At what biaxial strain in the (10-10) plane does the mean nearest-neighbour distance of Pd2Ir2SiGe (P3m1) reach 2.471 Å within 0.001 Å? Runs with MACE-MPA-0 in MACE settle this. Calculations are available only at 0, +0.5, +1 and +1.5 %, so the answer must be chosen from these settings.

The search begins at +0.5 % with a value of 2.466 Å.

The value is below the target. As a single point gives no direction, the next run is at 0 %, which yields 2.471 Å.

This agrees with the target of 2.471 Å within the tolerance, so the search ends after two runs.